Problem: for Zr2CrMo5N8 (P2/m), which pressure brings the mean nearest-neighbour distance to 2.137 Å within 0.001 Å? Each trial is a MACE-MPA-0 calculation in MACE. We may compute the crystal at 0, 3, 6 and 9 GPa and at no other setting.

At 0 GPa, the first run gives 2.158 Å. So far the result is too high, and pressure usually brings the atoms closer together. This points to 6 GPa, which gives 2.143 Å. A linear estimate gives about 8.4 GPa. The nearest setting that can be run is 9 GPa. It gives 2.137 Å. This matches 2.137 Å within the tolerance, which ends the search.

The complete sequence of runs is given in the table that follows.

| pressure (GPa) | mean nearest-neighbour distance (Å) |
|---|---|
| 0 | 2.158 |
| 6 | 2.143 |
| 9 | 2.137 |